For CdS (zinc blende), which share of S replaced by Se gives a band gap of 0.331 eV, within 0.030 eV? Each run is a WC calculation in Elk. The atomic positions and cells were relaxed with PBE before this step. The calculations can be done at 0, 25, 50, 75 and 100 % and at no other setting.

Start at 75 %. Result: 0.436 eV.
The result exceeds the target. To find the direction, a second run is made at 25 %. Result: 0.702 eV.
Draw a straight line through the last two results. It meets the target at roughly 95 %. Next run: 100 %, giving 0.331 eV.
The result is close enough to the target 0.331 eV. No further run is needed.